We searched 10 crystals that contain indium for one with a maximum zone-centre phonon frequency without LO shift of 324.07 cm⁻¹, within 10.00 cm⁻¹. Each candidate was calculated in turn with PBE in GPAW.

The candidates and their mean nearest-neighbour distance, taken from earlier calculations, are given below.

\begin{tabular}{lr}
\hline
candidate & mean nearest-neighbour distance (Å) \\
\hline
Cs2InCuBr6 (I4/mmm) & 2.827 \\
GaInSb2 (P3m1) & 2.757 \\
Cs2InAgBr6 (Fm-3m) & 2.995 \\
GaInTeS (Pm) & 2.552 \\
LiIn (Fd-3m) & 2.976 \\
MgIn3 (Cu3Au type) & 3.284 \\
InB3P4 (P-43m) & 2.108 \\
InAg (WC type) & 2.993 \\
InF3 (ReO3 type) & 2.090 \\
In2HgSe4 (I-4) & 2.647 \\
\hline
\end{tabular}

For crystals that contain indium, earlier results show that the maximum zone-centre phonon frequency without LO shift is mostly lower where the mean nearest-neighbour distance is larger. The search made use of this. For InAg, the first candidate, the maximum zone-centre phonon frequency without LO shift is 141.49 cm⁻¹. The value is too low. The next candidate, GaInTeS, has a smaller mean nearest-neighbour distance of 2.552 Å and gives 325.67 cm⁻¹. The result lies within the tolerance. This crystal is the one sought for a target of 324.07 cm⁻¹, found after two runs.